SevenNet-l3i5+D3(BJ) calculations in SevenNet, done one candidate at a time, are used to find which of 10 point defects in crystals that contain tellurium has a change in volume per atom within 0.100 % of -0.708 %.

The following table collects the distance to the site's neighbours of the candidates, as obtained in earlier calculations.

| candidate | crystal structure | defect | mean distance to neighbours (Å) |
|---|---|---|---|
| MgTe | zinc blende | 3.7% Sb | 2.979 |
| ZnTe | zinc blende | 12.5% Cd | 2.777 |
| In4TeSe2S | P3m1 | 25% P | 2.537 |
| GaIn3TeSe3 | P3m1 | Sb-doped, cell of 32 atoms | 2.642 |
| Mo2Te3Se | P3m1 | Br-doped, cell of 24 atoms | 2.631 |
| W3MoTe2Se6 | P3m1 | Sb-doped, cell of 36 atoms | 2.701 |
| Sb2Te2Se | R3m | Pb-doped, cell of 35 atoms | 3.098 |
| Ga2In2TeSe3 | P3m1 | Sb-doped, cell of 32 atoms | 2.640 |
| HgCdTe2 | R3m | Ga-doped, cell of 28 atoms | 2.671 |
| ZnCdTeSe | Pmm2 | 25% Bi | 2.758 |

Earlier results for point defects in crystals that contain tellurium show that those with a larger distance to the site's neighbours mostly have a larger change in volume per atom, and we use this to guide the choice.

The search begins with Sb-doped Ga2In2TeSe3, for which the change in volume per atom is -0.423 %.

The result is too high. Going to a smaller distance to the site's neighbours leads us to Br-doped Mo2Te3Se (distance to the site's neighbours 2.631 Å), with a result of 0.962 %.

Br-doped Mo2Te3Se does not follow the rule of thumb, since its result lies further from the target. So the distance to the site's neighbours is not all that counts, and the search continues. Because the last result is too high, the next choice is In4TeSe2S with 25% P, a crystal with a smaller distance to the site's neighbours (2.537 Å). It gives -0.774 %.

That is within the tolerance, so the search ends with this crystal.